This search uses MACE-MPA-0+D3(BJ) in MACE to find the pressure at which Al2GaInO6 (R3) reaches a volume per atom of 9.680 Å³ within 0.010 Å³. The calculations can only be run at the following settings: 0, 2, 4 and 6 GPa.

The first run, at 0 GPa, gives 9.867 Å³. The result so far is too high. Since pressure lowers the volume per atom, the next setting should lie on the side that corrects this, so we ran 2 GPa, which gave 9.774 Å³. Assuming the result changes linearly through the last two runs, the target lies at about 4.0 GPa. Using the nearest possible setting, 4 GPa, we obtain 9.685 Å³. This result meets the target within the tolerance, so we stopped the search at this point.